### Going through crystals of space group Pmm2 to match a minimum direct gap

Which of 10 crystals of space group Pmm2 has a minimum direct gap of 2.1 eV, within 0.1 eV? To find out, we run PBE calculations in CP2K, one candidate per run.

The table below lists the volume per atom of each candidate, known from earlier calculations.

```
candidate    volume per atom (Å³)
Nb2O5                       12.81
LaTaPb2O6                   18.17
ScCuSO                      15.03
AlIn3SbP3                   27.42
AlGaIn2AsP3                 24.37
BaSrHfTiO6                  13.73
CaGeCS                      20.31
Al4BiSbP2                   25.79
SrTi2PbO6                   13.81
ScCuSeO                     16.42
```

We can lean on earlier results here. For crystals of space group Pmm2, a larger volume per atom mostly comes with a smaller minimum direct gap.

The search opens with ScCuSeO, with a minimum direct gap of 0.3 eV.

Below the target. Next is Nb2O5, whose volume per atom is smaller at 12.81 Å³, giving 2.1 eV.

So the search is over, since this crystal is the one being looked for.